### Finding the share of P replaced by Sb at which ZnGeP2 (I-42d) reaches a wanted transverse speed of sound

Using the unnamed code with PBEsol, we search for the share of P replaced by Sb at which the transverse speed of sound of ZnGeP2 (I-42d) equals 2.64 km/s, allowing 0.06 km/s. Runs can be performed at 0, 25, 50, 75 and 100 %, but not at any intermediate setting.

The first calculation, at 25 %, yields 3.04 km/s. This is too high, and one run does not show which way to go, so we try 50 %, which gives 2.62 km/s. This matches the target of 2.64 km/s within the tolerance, so the search ends.